**A chosen elastic constant C11 sought among crystals that contain lithium**

The question was which of 10 crystals that contain lithium has an elastic constant C11 of 43.71 GPa, within 6.00 GPa. The elastic constant C11 was calculated with MACE-MPA-0+D3(BJ) in MACE 0.3.16, for one candidate at a time.

The volume per atom of each candidate is known from earlier calculations and is listed below.

| candidate | structure | volume per atom (Å³) |
|---|---|---|
| Li2Mg2CO | R3m | 10.93 |
| NaLiTaNbS6 | R3 | 19.84 |
| Li3SbO4 | P-43m | 19.03 |
| LiGaSe2 | I-42d | 22.82 |
| Li7Ag2N3 | R-3m | 11.35 |
| Rb2LiFeF6 | P-3m1 | 16.43 |
| NaLiTa2O6 | Fm-3m | 12.37 |
| Li2HgSiTe4 | I-42m | 29.50 |
| Li3NbTe3Se | R3m | 31.64 |
| RbLiNb2O6 | R3 | 16.08 |

The candidates were chosen with the help of earlier results for crystals that contain lithium, in which a larger volume per atom mostly goes together with a lower elastic constant C11.

For Li2Mg2CO, the first candidate, the elastic constant C11 came out as 189.37 GPa. The result exceeded the target, and NaLiTaNbS6, whose volume per atom was 19.84 Å³, was chosen for its larger volume per atom. It gave 65.24 GPa. A straight line through the last two results puts the target at a volume per atom of about 21.39 Å³. Of the candidates left, LiGaSe2 comes nearest (22.82 Å³), and it gave 56.41 GPa. The last two results, joined by a straight line, reach the target at a volume per atom of about 27.11 Å³. The candidate nearest to this, Li2HgSiTe4 (29.50 Å³), gave 38.82 GPa. This agrees with the target of 43.71 GPa within the tolerance, and the search was concluded with this crystal. In total, four runs were made.